At what biaxial strain in the (0001) plane does the density of Cd2I3Cl (R-3m) come to 5.193 g/cm³, within 0.008 g/cm³? This is settled by calculations with PBE+D3(BJ) in VASP. Calculations are available only at -0.8, 0, +0.8 and +1.6 %.

A first calculation at 0 % gives 5.289 g/cm³. It is known that stretching a crystal usually lowers its density. As the current value is too high, the next run uses +1.6 % and gives 5.188 g/cm³. This lies within the tolerance, and the search ends after two runs.